For Ga3As2P (P6_3mc), runs with PBEsol in SIESTA were used to locate the biaxial strain in the (10-10) plane that gives an effective electron mass of 0.072 mₑ ± 0.009 mₑ. Results exist for the settings -0.8, 0, +0.8 and +1.6 % only. Intermediate settings were not computed.

The search begins at 0 %, where the result is 0.100 mₑ. This is above the target. Since one run does not show which direction to take, a second run is made at -0.8 %, giving 0.169 mₑ.

As the previous step increased the distance from the target, the next run is at +0.8 %, on the opposite side. It yields 0.056 mₑ. The closest result, 0.056 mₑ, was obtained with +0.8 %, but it is not within the tolerance. Neither is the result of the neighbouring setting. The two settings, 0 % and +0.8 %, give values on either side of 0.072 mₑ, and a linear estimate places the target at approximately +0.51 %.